**Searching among crystals of three elements for a prescribed volume per atom**

Among 10 crystals of three elements, we look for one whose volume per atom comes to 10.10 Å³ within 0.80 Å³, calculating the volume per atom with PET-MAD-S 1.6 in UPET for one candidate after another. What is known in advance is the mean atomic mass of each candidate, set out below.

<table>
<tr><th>candidate</th><th>mean atomic mass (u)</th></tr>
<tr><td>TiWO4 (Cm)</td><td>49.3</td></tr>
<tr><td>Ti5C2N3 (C2/m)</td><td>30.5</td></tr>
<tr><td>K4Se3S3 (P1)</td><td>48.9</td></tr>
<tr><td>Li2BC2 (I4/mmm)</td><td>9.7</td></tr>
<tr><td>Mg3Te2Se (Immm)</td><td>67.8</td></tr>
<tr><td>ScVSi2 (Pmn2_1)</td><td>38.0</td></tr>
<tr><td>ZnSiN2 (P-6m2)</td><td>30.4</td></tr>
<tr><td>In2GeTe4 (R-3m)</td><td>116.1</td></tr>
<tr><td>ZrHfSe4 (P4/mmm)</td><td>97.6</td></tr>
<tr><td>ScTaP2 (P3m1)</td><td>72.0</td></tr>
</table>

Previous calculations on crystals of three elements indicate that the volume per atom is mostly larger where the mean atomic mass is higher. This relation, limited to crystals of three elements, is used to choose the next candidate. Taking Mg3Te2Se as the first candidate, we obtain a volume per atom of 24.35 Å³. This is too high, so a crystal with a lower mean atomic mass comes next: Li2BC2, whose mean atomic mass is 9.7 u. It gives 9.96 Å³. The value lies within the tolerance, so this is the crystal the search was meant to find.